The task is to set the biaxial strain in the (100) plane so that the volume per atom of Ce2ZrO6 (Immm) is 12.905 Å³, give or take 0.009 Å³. We use MACE-MPA-0 calculations in MACE. Only the following settings are possible for the runs: 0, +0.5, +1 and +1.5 %.

The first result, at +1 %, is 12.958 Å³. The result was too high, so the setting had to change. From physics, stretching a crystal usually gives it more volume. This points to +0.5 %, which gave 12.901 Å³. So the target of 12.905 Å³ is met within the tolerance. It took two runs. An interpolation between the runs puts the exact value of 12.905 Å³ at about +0.535 %.